### Search over pressure for a target density in GaSn3 (Fm-3m)

The question was at which pressure the density of GaSn3 (Fm-3m) reaches 7.157 g/cm³, within 0.040 g/cm³. We answered it with PBE calculations in the unnamed plane-wave code. Calculations could be set up at 0, 1.5, 3 and 6 GPa and at no other settings.

At 0 GPa, the first calculation gave 6.747 g/cm³. Because pressure raises the density and the last result was too low, the next setting followed directly: 3 GPa. Its run gave 7.157 g/cm³. It lay within the tolerance, and the search stopped there.